The question is which biaxial strain in the (11-20) plane brings the volume per atom of NbN (NiAs type) to 10.37 Å³, within 0.01 Å³. It is answered with PBEsol in the unnamed plane-wave code. The data set covers -0.5, 0, +0.5 and +1 % and no other settings.

Run 1 is at 0 %. The result is 10.44 Å³. The current value is too high. The next setting is -0.5 %, because stretching a crystal usually gives it more volume. The result is 10.37 Å³. The target is met within the tolerance. The search ends after two runs.